Among 11 crystals that contain potassium, we look for one whose formation energy comes to −0.846 eV/atom, allowing 0.100 eV/atom. The formation energy is obtained with PBEsol in VASP 6.6.1, candidate by candidate. Each candidate has a volume per atom known from earlier calculations. These values appear in the following table.

```
candidate,volume per atom (Å³)
K5NaP2 (P3m1),32.754
KPdS6I (P312),26.654
K6SeC (P-6m2),34.495
KVO2 (P4/mmm),12.482
Rb2KInF6 (Fm-3m),19.004
KYNb2O6 (I-42m),12.362
CsKMnF4 (I4mm),17.989
KLiMnS2 (I-4m2),20.783
K8SiSn3O12 (Pm),16.577
KTiPI (R3m),25.908
CsK2NaCl4 (Amm2),31.680
```

Among crystals that contain potassium, a larger volume per atom has mostly gone together with a higher formation energy in earlier results, and the search makes use of this. The first candidate is K8SiSn3O12, whose formation energy comes out at −1.823 eV/atom. Since the value falls short of the target, the search moves to KTiPI, whose volume per atom of 25.908 Å³ is larger. Its result is −0.801 eV/atom. That matches the target of −0.846 eV/atom within the tolerance, so this is the crystal that was looked for.